Aim: find among 16 crystals that contain selenium one whose band gap is 1.86 eV, within 0.10 eV. Candidates are run one by one with PBEsol in FLEUR. Below, for each candidate, is its mean atomic mass, which is known beforehand.

```
candidate	structure	mean atomic mass (u)
FeCo8Se8	Fm-3m	68
Mg2SeS	Pmmn	40
Cd2TeSe	P3m1	108
Ge4SnTe2Se3	R3m	90
ZnHgTeSe	P3m1	118
Gd2SeO2	P-3m1	85
In2Se3	P-3m1	93
Na3CaLaSe4	P-43m	63
BiSbSe3	C2/m	114
NaMo6Se8	R-3	82
CsLiSe	P4/nmm	73
NaYbSe2	R-3m	88
Zn4TeSeS2	Pm	67
SnPb4Se5	I4/mmm	134
Li2Se	antifluorite	31
AlCuSe2	I-42d	62
```

As a guide: in earlier results for crystals that contain selenium, a higher mean atomic mass usually came with a smaller band gap.

The calculation for Ge4SnTe2Se3, the first candidate, gives 0.28 eV.

Since that is too low, Mg2SeS is run next for its lower mean atomic mass (40 u). It gives 1.91 eV.

This crystal meets the target of 1.86 eV, so no further candidates need checking.